What isotropic strain brings the volume per atom of BaAg2GeS4 (I-42m) to 20.8 Å³? We accept anything within 0.1 Å³ and find it with PBEsol calculations in the unnamed code. Keep in mind that runs are possible only at -3, -2.25, -1.5, -0.75 and 0 %, and at no other setting.

First we try 0 %. The result is 22.8 Å³. The result is too high. It helps to recall that a stretched lattice has more volume per atom. Following that, we try -1.5 %, which gives 21.8 Å³.

Putting a straight line through the last two results puts the target at roughly -3.00 %. The closest setting is -3 %, and there we get 20.8 Å³. This is close enough to 20.8 Å³, and we can stop after three runs.